### Finding the right biaxial strain in the (0001) plane for a target volume per atom in RuBiO3 (R3c)

My question here is simple: what biaxial strain in the (0001) plane brings the volume per atom of RuBiO3 (R3c) to 12.50 Å³, give or take 0.01 Å³? To find out, I ran PBE calculations in VASP 6.6.1. Only the following settings could be computed: 0, +0.5, +1 and +1.5 %.

I started at 0 % and got 12.35 Å³. So far the value was too low. It is well established that stretching a crystal usually gives it more volume, so the next setting to try was +1 %, and it gave 12.44 Å³.

A straight line through the last two runs reaches the target at about +1.67 %. The nearest setting available is +1.5 %, and it gives 12.49 Å³. Since this is within the tolerance, there was no need for another run.

Here is the full record of those runs, in the order they were made.

```
strain (%),volume per atom (Å³)
0,12.35
1,12.44
1.5,12.49
```